We search 15 crystals of two elements for one with an effective hole mass of 1.318 mₑ, allowing 0.030 mₑ either way. Each candidate is calculated on its own, with rSCAN in Quantum ESPRESSO 7.5. Keep in mind that the structures were first relaxed with r2SCAN, and only then were the values calculated with another method.

Earlier calculations give us the band gap of every candidate, listed here:

| candidate | structure | band gap (eV) |
|---|---|---|
| LiCl | rock salt | 7.11 |
| MgS | wurtzite | 4.04 |
| SiC | wurtzite | 2.69 |
| CaO | rock salt | 4.24 |
| Si3N4 | P6_3/m | 5.01 |
| SrO | rock salt | 3.81 |
| CuI | zinc blende | 1.66 |
| CdF2 | fluorite | 3.59 |
| AgI | zinc blende | 1.73 |
| Y2O3 | P-3m1 | 4.69 |
| NaCl | rock salt | 5.87 |
| Li3P | P6_3/mmc | 1.04 |
| AgCl | rock salt | 1.39 |
| Li3N | P6_3/mmc | 1.76 |
| ZnS | wurtzite | 2.71 |

Earlier results tell us something useful about crystals of two elements: when the band gap is larger, the effective hole mass is mostly larger as well. This guides which candidate we pick.

For Y2O3, the first one we try, the effective hole mass is 0.927 mₑ. That is too low, so next we try a crystal with a larger band gap: NaCl, whose band gap is 5.87 eV. It gives 1.311 mₑ. That is the crystal we wanted. The search ends here.